The biaxial strain in the (110) plane needed for a target maximum zone-centre phonon frequency without LO shift in LiCl (rock salt)

We want the biaxial strain in the (110) plane at which LiCl (rock salt) has a maximum zone-centre phonon frequency without LO shift of 199 cm⁻¹, to within 1 cm⁻¹. To find it we run PBEsol in VASP at several settings. Calculations can be done at 0, +0.8, +1.6 and +2.4 %, and at no other setting.

Our first setting is 0 %. It gives 209 cm⁻¹. Because the first run already used an extreme setting and its value was too high, the search can only move in one direction. We tried +1.6 % next, which gives 203 cm⁻¹. A linear estimate from the last two runs points to about +2.67 %. We run at the closest available setting, +2.4 %, and get 199 cm⁻¹. This is within the tolerance, and the search is complete after three runs.